The task is to find, among 14 crystals of three elements, a crystal whose electronic permittivity is 4.4 within 0.2. Each candidate is computed in turn with PBEsol in VASP.

The minimum direct gap of each candidate is known from earlier calculations and is listed in the table below.

```
candidate         structure  minimum direct gap (eV)
Li2SiN2              I4/mmm                      1.6
LiAlH4                P-43m                      5.1
Cs2HF                  R-3m                      3.4
Li2SiO3              Cmc2_1                      5.5
YInO3                   R32                      2.8
SrCO3                  R-3c                      4.8
NaSrP          half-Heusler                      1.8
HfSiO4                P-6m2                      4.9
RbNbO3                 Amm2                      2.9
BaZrO3     cubic perovskite                      3.4
Al2BN3                 Immm                      3.6
TaAgO3                 R-3c                      1.8
Ca5Se4S                Immm                      2.2
KClO3                   R3m                      5.0
```

To guide the choice, we use a trend from earlier results for crystals of three elements: those with a larger minimum direct gap mostly have a lower electronic permittivity.

1. Starting with SrCO3, the calculation gives an electronic permittivity of 2.7.
2. Too low, then. Next is Cs2HF, whose minimum direct gap of 3.4 eV is smaller, and it yields 2.8.
3. To bring the value up, the next candidate has a smaller minimum direct gap: Ca5Se4S (2.2 eV). It returns 5.7.
4. By a straight line through the two latest results, the target lies near a minimum direct gap of 2.7 eV. Trying YInO3 (2.8 eV) gives 4.5.

Here we have found the crystal in question, and no further run is needed.